Searching crystals of space group P-3m1 for a wanted mean nearest-neighbour distance

Among 9 crystals of space group P-3m1, we looked for one with a mean nearest-neighbour distance of 2.557 Å, within 0.020 Å. The mean nearest-neighbour distance was calculated with PET-OMat-S+D3(BJ) in UPET, candidate by candidate. The mean atomic mass did not need calculating. It was known for all candidates, as follows.

| candidate | mean atomic mass (u) |
|---|---|
| Zn2In2S5 | 57.9 |
| ZrSnSe4 | 87.6 |
| ZrSnS4 | 56.4 |
| Sn5Se2S8 | 67.2 |
| Mg3H4Se5 | 39.3 |
| Zn2Ga2S5 | 47.8 |
| Zn2Al2S5 | 38.3 |
| Rb2PdC2 | 60.3 |
| TiSnS4 | 49.1 |

We relied on a trend seen in crystals of space group P-3m1. Where the mean atomic mass was higher, the mean nearest-neighbour distance was mostly larger too. The next candidate was picked on that basis. The search began with Mg3H4Se5, which gave 1.891 Å. The value fell short, so we moved to a higher mean atomic mass. ZrSnSe4, at 87.6 u, gave 2.708 Å. That was too high. So a crystal with a lower mean atomic mass came next: Sn5Se2S8, with 67.2 u. It gave 2.607 Å. We drew a straight line through the last two results. It reached the target at a mean atomic mass of about 57.1 u. The closest remaining candidate was ZrSnS4 (56.4 u). It gave 2.569 Å. The crystal matched the target. We stopped here.